## Tuning the transverse strain of WSnO5 (Pmc2_1) through the strain along [001] under uniaxial stress

The aim of this part of the work was to locate the strain along [001] under uniaxial stress for which the transverse strain of WSnO5 (Pmc2_1) equals -0.19 % within a tolerance of 0.02 %. The calculations were carried out with r2SCAN in the unnamed plane-wave code. Since runs are possible only at -2, -1, +1 and +2 %, the answer is restricted to these values.

The search started from +1 %, which gives a value of -0.10 %.

It is known that a crystal that is stretched in one direction usually shrinks across it. As the current result was too high, this pointed to +2 % as the next setting, and the run there gave -0.20 %.

This value lies within the tolerance, so the search was complete after two runs.